The question is which share of Te replaced by S brings the mean nearest-neighbour distance of Bi2Te3 (single layer) to 2.788 Å, within 0.010 Å. It is answered by PBEsol calculations carried out with SIESTA. Runs are available at 0, 33.3, 50, 83.3 and 100 % and at no intermediate or further settings.

At 33.3 %, the first calculation gives 2.913 Å.

Too high a value was obtained. With only one run the direction is unknown, so a second one is done at 50 %. It gives 2.873 Å.

A straight line through the last two runs reaches the target at about 85 %. The nearest available setting is 83.3 %, which gives 2.818 Å.

The last step did not go far enough, although the direction was correct. The run at 100 % gives 2.792 Å.

Since this is close enough to 2.788 Å, the search is complete.